# Setting the mean nearest-neighbour distance of Ti8N5 (P-4m2) through adjustment of the biaxial strain in the (100) plane

The question addressed here is which biaxial strain in the (100) plane gives Ti8N5 (P-4m2) a mean nearest-neighbour distance of 2.024 Å, to within 0.001 Å. Runs are carried out with PBEsol in VASP. Only the settings -1.5, -0.75, 0, +0.75 and +1.5 % are available for these runs.

The search begins at 0 %, where the value is 2.034 Å. The value so far is too high. Since stretching a crystal usually moves its atoms apart, the next setting lies on the side this indicates, and −0.75 % gives 2.024 Å. That lies within tolerance of the target of 2.024 Å, and the search stops after two runs.